# Identifying, among films with (10-10) faces that contain sulfur, a crystal with a specified band gap

Which of 10 films with (10-10) faces that contain sulfur has a band gap of 1.487 eV, to within 0.080 eV? To answer this, the band gap is calculated with PBEsol in Quantum ESPRESSO 7.5 for one candidate at a time.

The mean nearest-neighbour distance of each candidate is known from earlier calculations and is listed below.

<table>
<tr><th>candidate</th><th>crystal structure</th><th>film</th><th>mean nearest-neighbour distance (Å)</th></tr>
<tr><td>Zn2SeS(10-10)</td><td>P6_3mc</td><td>16.8 Å</td><td>2.32</td></tr>
<tr><td>Cd3Se2S(10-10)</td><td>–</td><td>11 Å, S at the surface</td><td>2.53</td></tr>
<tr><td>HgS(10-10)</td><td>wurtzite</td><td>7.2 Å</td><td>2.46</td></tr>
<tr><td>Zr2HfS6(10-10)</td><td>P-3m1</td><td>8.1 Å</td><td>2.44</td></tr>
<tr><td>Ba2TiNbS6(10-10)</td><td>P-3m1</td><td>5.8 Å</td><td>2.57</td></tr>
<tr><td>Cd3Te2S(10-10)</td><td>–</td><td>12 Å, S at the surface</td><td>2.64</td></tr>
<tr><td>CdPbS2(10-10)</td><td>R-3m</td><td>4.6 Å</td><td>2.59</td></tr>
<tr><td>Pd3Te4S2(10-10)</td><td>–</td><td>10 Å, S at the surface</td><td>2.55</td></tr>
<tr><td>ZnS(10-10)</td><td>wurtzite</td><td>13.1 Å</td><td>2.28</td></tr>
<tr><td>CdS(10-10)</td><td>wurtzite</td><td>3.6 Å</td><td>2.44</td></tr>
</table>

Earlier results for films with (10-10) faces that contain sulfur show that those with a larger mean nearest-neighbour distance mostly have a smaller band gap, and this guides the choice of candidates. The first candidate is Cd3Se2S(10-10), for which the band gap comes out as 1.204 eV. The result lies below the target. A candidate with a smaller mean nearest-neighbour distance is therefore selected, namely HgS(10-10), at 2.46 Å, and its calculation yields 0.618 eV. The result for HgS(10-10) has moved away from the target, contrary to the rule of thumb, which indicates that the mean nearest-neighbour distance is not the only factor involved. The search nonetheless continues. Since the value falls short of the target, the next candidate should have a smaller mean nearest-neighbour distance. The choice falls on Zn2SeS(10-10) (2.32 Å), which gives 1.496 eV. Accordingly, this is the crystal that was looked for, and no further candidates need be examined.